The question is at which strain along [100] under uniaxial stress the uniaxial stress of PdRuSiGe (P2_1) reaches -2.5 GPa, within 0.2 GPa. I answered it with r2SCAN calculations in VASP. The only settings I can do runs at are -1.5, -0.75, +0.75 and +1.5 %.

I started at -0.75 % and got -1.3 GPa.

The result so far is too high, and more stretching needs more tensile stress. That points to -1.5 %, and the run there gave -2.6 GPa.

That falls inside the tolerance, and the search took two runs in total.